We ask at which biaxial strain in the (10-10) plane the mean nearest-neighbour distance of Si (P6_3/mmc) reaches 2.334 Å, within 0.002 Å. r2SCAN calculations in GPAW 26.7.0 answer this. Calculations are available only at -3, -1.5, 0, +1.5 and +3 %.

Run one uses -3 % and gives 2.316 Å.
The value so far is too low. Since stretching a crystal usually moves its atoms apart, the next run uses 0 %. It gives 2.355 Å.
A straight line through the last two runs reaches the target at about -1.6 %. The nearest available setting is -1.5 %. It gives 2.335 Å.
The tolerance is met, and the search ends here.

Below, the runs appear in the order in which they were carried out.

| strain (%) | mean nearest-neighbour distance (Å) |
|---|---|
| -3 | 2.316 |
| 0 | 2.355 |
| -1.5 | 2.335 |